Adjusting pressure to reach a target Fermi velocity for NiPt (P4/mmm)

We sought the pressure at which the Fermi velocity of NiPt (P4/mmm) reaches 3.25 ×10⁵ m/s, within 0.01 ×10⁵ m/s, using r2SCAN calculations in Quantum ESPRESSO. The structures employed here were taken from earlier relaxations performed with PBEsol. Runs are available at 0, 4, 8 and 16 GPa and at no other settings.

The first run, at 0 GPa, gives 3.00 ×10⁵ m/s.

Since the first run was made at an extreme setting and the value obtained was too low, the remaining settings all lie on one side. Of these, 8 GPa is the next, and it gives 3.13 ×10⁵ m/s.

A linear estimate based on the last two points places the target near 15.4 GPa. We therefore ran at 16 GPa, the closest setting available, and obtained 3.25 ×10⁵ m/s.

This meets the target within the tolerance, and the search is therefore complete.